This search determines the strain along [001] under uniaxial stress that brings the mean nearest-neighbour distance of ScNiSb (half-Heusler) to 2.6074 Å (tolerance 0.0010 Å). Each run is a PBEsol calculation in GPAW 26.7.0. Runs are available only at -2.4, -1.2, 0, +1.2 and +2.4 %.

At 0 %, the starting point, the result is 2.6095 Å. The last result is too high. Given that stretching a crystal usually moves its atoms apart, the search continues with -2.4 %. The result there is 2.5987 Å. The target falls between -2.4 % and 0 %. A run at -1.2 % gives 2.6040 Å. No setting meets the target. The neighbours -1.2 % and 0 % bracket 2.6074 Å without either falling within the tolerance. 0 % comes closest, at 2.6095 Å, and linear interpolation places the target near -0.5 %.